The task is to find a crystal among 10 crystals with the cubic perovskite structure whose formation energy is −1.953 eV/atom. A deviation of 0.080 eV/atom is allowed. We calculate one candidate after another with LDA in CP2K. Previous calculations provide the mean nearest-neighbour distance for all candidates. They are listed in the following table.

```
candidate  mean nearest-neighbour distance (Å)
YAlO3                                    1.967
CsCdF3                                   2.389
RbMgF3                                   2.172
LaAlO3                                   2.027
CsPbBr3                                  3.116
RbPbBr3                                  3.112
ScAlO3                                   1.928
LaTiO3                                   2.100
RbCaBr3                                  2.994
RbCdBr3                                  2.925
```

Earlier data on crystals with the cubic perovskite structure help here. In these, the formation energy is mostly higher where the mean nearest-neighbour distance is larger. This tells us which candidate to try.

1. First comes LaTiO3. The calculated formation energy is −3.558 eV/atom.
2. The last result is too low. We therefore try RbCdBr3, whose mean nearest-neighbour distance of 2.925 Å is larger. This gives −1.490 eV/atom.
3. This is too high. So we pick a crystal with a smaller mean nearest-neighbour distance: CsCdF3, with 2.389 Å. It gives −2.591 eV/atom.

The search ends here without a match. Based on the results so far and the rule that guided the search, the wanted crystal should have a mean nearest-neighbour distance between 2.389 Å and 2.925 Å. None of the untried candidates has a mean nearest-neighbour distance in that range. The closest result was that of RbCdBr3, with −1.490 eV/atom. The search took three runs in total.